A crystal with a formation energy of -0.2387 eV/atom, to within 0.0300 eV/atom, is to be found among 10 crystals that contain gallium. Each candidate is calculated in turn with r2SCAN in GPAW 26.7.0.

The following table lists the candidates together with their mean nearest-neighbour distance, taken from earlier calculations.

```
candidate         mean nearest-neighbour distance (Å)
Al2Ga5Ge (P3m1)                                2.5462
Al5Ga3As8 (Cm)                                 2.4584
GaAlN2 (Cm)                                    1.9067
GaBAs2 (R3m)                                   2.1806
AlGaBiAs (Pmm2)                                2.5595
Ta3Ga (Cmmm)                                   2.7795
AlGaIn2As4 (Cm)                                2.5028
AlGaInSb3 (P3m1)                               2.6832
GaInAs2 (P3m1)                                 2.5211
GaSi (rock salt)                               2.6108
```

A trend known from earlier results for crystals that contain gallium was used: a larger mean nearest-neighbour distance mostly goes with a higher formation energy.

For the first candidate, Al5Ga3As8, a value of -0.5665 eV/atom is found. With the result too low, AlGaInSb3 is taken next, as its mean nearest-neighbour distance of 2.6832 Å is larger. It gives -0.2395 eV/atom. The target of -0.2387 eV/atom is matched within the tolerance by this crystal, and the search was closed after two runs.